## Finding a target phonon-limited resistivity at 300 K among elemental crystals

The task: find, among 10 elemental crystals, a crystal whose phonon-limited resistivity at 300 K is 52 μΩ cm, within 1 μΩ cm. Each candidate gets its own r2SCAN calculation in the unnamed code. From earlier calculations, each candidate has the following Fermi velocity:

| candidate | mean Fermi velocity (×10⁵ m/s) |
|---|---|
| Li (hcp) | 8.42 |
| Au (R-3m) | 13.67 |
| Cu (R-3m) | 10.56 |
| Na (hcp) | 10.87 |
| Lu (hcp) | 3.04 |
| Si (I4_1/amd) | 13.32 |
| Na (C2/m) | 10.46 |
| Os (hcp) | 8.21 |
| Re (fcc) | 7.71 |
| Nb (bcc) | 5.86 |

The choice follows a trend seen in earlier results for elemental crystals. Those with a higher Fermi velocity mostly have a lower phonon-limited resistivity at 300 K.

1. Our first choice, Na (C2/m), yields 3 μΩ cm.
2. That is too low, so we turn to a crystal with a lower Fermi velocity: Lu, with 3.04 ×10⁵ m/s. It gives 52 μΩ cm.

This is the crystal we are looking for, so the search stops here.